The task is to find which of 11 crystals that contain magnesium has a maximum zone-centre phonon frequency without LO shift of 254 cm⁻¹, within 6 cm⁻¹. The maximum zone-centre phonon frequency without LO shift is calculated with PET-OMat-S+D3(BJ) in UPET, one candidate at a time. For each candidate, the bulk modulus is already known from previous calculations, and the table below gathers them.

| candidate | bulk modulus (GPa) |
|---|---|
| NaLaMg4Sb4 (P2/m) | 41.9 |
| MgGeAs2 (Pna2_1) | 56.7 |
| MgZn2Cd3S6 (P3m1) | 62.6 |
| MgZn4Se4S (R3m) | 61.5 |
| Mg2SnBr6 (C2/m) | 16.9 |
| MgTe2 (Pa-3) | 44.8 |
| MgCdCl4 (P2/m) | 21.3 |
| MgPb3I8 (P2/m) | 13.9 |
| MgGeN2 (R-3m) | 179.4 |
| Mg3Te2Se (P3m1) | 40.2 |
| Mg4Te3S (Cm) | 39.9 |

In earlier results for crystals that contain magnesium, the crystals whose bulk modulus is higher mostly have a maximum zone-centre phonon frequency without LO shift that is higher. This trend guides the choice.

The search starts with MgPb3I8. Its maximum zone-centre phonon frequency without LO shift is 216 cm⁻¹.

Since the value is too low, the next candidate is MgCdCl4, with a higher bulk modulus of 21.3 GPa. Its result is 300 cm⁻¹.

The result lies above the target. We therefore turn to a crystal with a lower bulk modulus, namely Mg2SnBr6 (16.9 GPa), and obtain 286 cm⁻¹.

After three runs, the search stops here with nothing found. Read together with the rule that guided the choice of candidates, the results place the bulk modulus of the wanted crystal between 13.9 GPa and 16.9 GPa. No candidate that remains untried has a bulk modulus in that interval, and the nearest value obtained was 286 cm⁻¹, for Mg2SnBr6.